Sr2RuO4 (I4/mmm): setting the mean nearest-neighbour distance by biaxial strain in the (001) plane

For Sr2RuO4 (I4/mmm), the question is which biaxial strain in the (001) plane gives a mean nearest-neighbour distance of 2.0925 Å, to within 0.0005 Å. It is answered with PBEsol calculations in Quantum ESPRESSO. The choice of setting is confined to -4.5, -3, -1.5 and 0 %.

The search starts at 0 %, which gives 2.0992 Å. With the result too high and given that stretching a crystal usually moves its atoms apart, the search moves to −1.5 %: 2.0956 Å.

A linear estimate from the last two runs puts the target near −2.8 %. The closest setting available, −3 %, gives 2.0922 Å. This is within the tolerance, so the search ends.

For reference, the runs are tabulated here in the sequence in which they were made.

```
strain (%)  mean nearest-neighbour distance (Å)
0                                        2.0992
−1.5                                     2.0956
−3                                       2.0922
```